Exercise: which of 12 crystals that contain gallium has a bulk modulus of 177.9 GPa, within 5.0 GPa? The bulk modulus is calculated with PBEsol in VASP, one candidate at a time. Earlier calculations give the formation energy of each candidate. They are listed below.

| candidate | structure | formation energy (eV/atom) |
|---|---|---|
| AlGa3Sb3P | Pm | -0.1413 |
| GaCuO2 | P6_3/mmc | -1.4068 |
| GaInAs2 | P4/mmm | 0.1167 |
| AlGaIn2Sb4 | Cm | -0.0840 |
| GaP | R-3m | -0.2779 |
| ScAlGa2N4 | P-4m2 | -1.0592 |
| GaBPN | Pmn2_1 | -0.4835 |
| Al3GaSb3As | Pm | -0.1555 |
| ScAlGa2O6 | R-3 | -2.5913 |
| AlGaAg2O4 | P-3m1 | -1.6873 |
| Al2Ga3As2P3 | Imm2 | -0.4142 |
| AlGaNiPd | P4mm | -0.6447 |

Earlier results for crystals that contain gallium show that those with a higher formation energy mostly have a lower bulk modulus. We use this to choose the next candidate. We start with GaBPN. The result is 170.7 GPa. The value falls short of the target. Next is AlGaNiPd, with a lower formation energy, namely -0.6447 eV/atom. The calculation gives 171.6 GPa. The value is below the target. The next candidate should have a lower formation energy. We take ScAlGa2N4, whose formation energy is -1.0592 eV/atom. The result is 177.3 GPa. The search ends here, since this crystal is the one we looked for.